At which pressure does the change in volume per atom of Al (fcc) reach -15.291 %, within 0.500 %? PBEsol calculations in ABINIT 10.8.3 are used to find out. Runs are available only at 5, 10, 15 and 20 GPa.

The first run, at 15 GPa, gives -12.460 %.

Above target. A second point at 20 GPa is needed to see the direction and gives -15.265 %. The value falls inside the tolerance, and the search ends here.